Our task is to find, among 15 crystals of space group P-6m2, a crystal whose volume per atom is 20.221 Å³, within 1.000 Å³. Each candidate is calculated in turn with PBE+D3(BJ), using CP2K.

The following table gives the mean atomic mass of all candidates, known before the search begins.

| candidate | mean atomic mass (u) |
|---|---|
| AgAu2Ge | 144 |
| Rb4PF | 65 |
| Rb6AsP | 77 |
| CsRbMg2Cl6 | 48 |
| Ga2TeS | 75 |
| HgCdTe2 | 142 |
| Al2B2AsPN2 | 26 |
| GaTe | 99 |
| ZnSiN2 | 30 |
| Cs6AsP | 113 |
| SiSn | 73 |
| GaInTeSe | 98 |
| AlB3As4 | 45 |
| Al2SeS | 41 |
| MgSiN2 | 20 |

Earlier results for crystals of space group P-6m2 show that those with a higher mean atomic mass mostly have a larger volume per atom. We use this to guide the choice.

The search opens with HgCdTe2. Its volume per atom is 34.258 Å³. The result is above the target. We therefore try Rb6AsP, with a lower mean atomic mass of 77 u, and obtain 41.619 Å³. Contrary to the rule of thumb, Rb6AsP took us further from the target. The mean atomic mass is evidently not the only factor, so we carry on. Since we are above the target, we choose a crystal with a lower mean atomic mass. MgSiN2, at 20 u, gives 13.067 Å³. A linear estimate from the last two results points to a mean atomic mass of about 34 u. Of those left, ZnSiN2 is nearest at 30 u. It gives 11.607 Å³. The result for ZnSiN2 moved away from the target, against the rule of thumb, so the mean atomic mass is not all that counts. We continue the search. We fall short of the target, so the next candidate is Rb4PF, with a higher mean atomic mass of 65 u. Its result is 32.735 Å³. By a straight-line estimate, we want a mean atomic mass of about 44 u. The remaining candidate closest to this is AlB3As4, at 45 u, and it gives 19.844 Å³. This crystal meets the requirement, which completes the search.